Here we search for the pressure that gives GaIn5As6 (P-4m2) a lattice parameter a of 4.223 Å, within 0.002 Å, using PBEsol in VASP. Only the settings 0, 0.5, 1 and 1.5 GPa are available for runs.

At 0 GPa, the first result is 4.257 Å. So far the result is too high. We know that pressure usually shortens the lattice parameters, so we move to 0.5 GPa and get 4.245 Å. From the last two runs, a linear estimate puts the target at about 1.42 GPa. At 1.5 GPa, the nearest available setting, the result is 4.222 Å. The result is within the tolerance, so no more runs are needed. The search took three runs.

The table below lists all runs described above, in the order in which they were made.

```
pressure (GPa),a (Å)
0,4.257
0.5,4.245
1.5,4.222
```